Target bulk modulus in crystals that contain niobium: a candidate search

The question is which of 16 crystals that contain niobium has a bulk modulus of 176.36 GPa, within 8.00 GPa. The bulk modulus is calculated for one candidate at a time with PET-OMAD-S in UPET.

For each candidate, formation energy is already known from earlier calculations and is listed here:

| candidate | structure | formation energy (eV/atom) |
|---|---|---|
| Nb2Mo | Fmmm | -0.041 |
| TaNbWMoAs8 | Cm | -0.386 |
| Ta5NbN6 | Pmm2 | -1.357 |
| NbRhGe | half-Heusler | -0.598 |
| TiNbAl6 | Cmmm | -0.412 |
| Hf3Nb2CN4 | R-3m | -1.546 |
| Nb2VB6 | R-3m | -0.759 |
| Nb2WMoAs4 | Pmm2 | -0.428 |
| ScTa2NbRe2 | Cm | -0.105 |
| NbAl5 | R-3c | -0.242 |
| Li3NbTe2S2 | Cmm2 | -0.872 |
| NbV2B6 | R-3m | -0.758 |
| Zr3Hf2NbN6 | P3m1 | -1.828 |
| NbAl2Ru | I-4m2 | -0.355 |
| ZrTiNbN3 | Imm2 | -1.687 |
| ZrTa2Nb2N5 | I4/mmm | -1.311 |

Since earlier results for crystals that contain niobium show that a lower bulk modulus is mostly found together with a higher formation energy, the candidates were chosen accordingly. TaNbWMoAs8 was calculated first and gives 138.82 GPa. To bring the result up, NbRhGe was tried, having a lower formation energy of -0.598 eV/atom. It gives 188.82 GPa. A linear estimate from the last two results places the target near a formation energy of -0.545 eV/atom. The closest remaining candidate is Nb2WMoAs4, at -0.428 eV/atom, which gives 173.87 GPa. This crystal meets the tolerance and is the one that was looked for.